Using r2SCAN in VASP 6.6.1, the biaxial strain in the (001) plane was adjusted from run to run to bring the mean nearest-neighbour distance of LaAs (rock salt) to 3.0862 Å, within 0.0060 Å. The available settings are limited to -3, -2, -1 and 0 %.

The first run, at 0 %, gives 3.0987 Å. The value so far is too high. Since stretching a crystal usually moves its atoms apart, the next run used −1 %, which gave 3.0677 Å. The search closes with no setting found. 0 % gives the closest result, 3.0987 Å, and is one of the two neighbouring settings −1 % and 0 % whose results bracket 3.0862 Å. Joining those results with a straight line gives about −0.4 % for the target.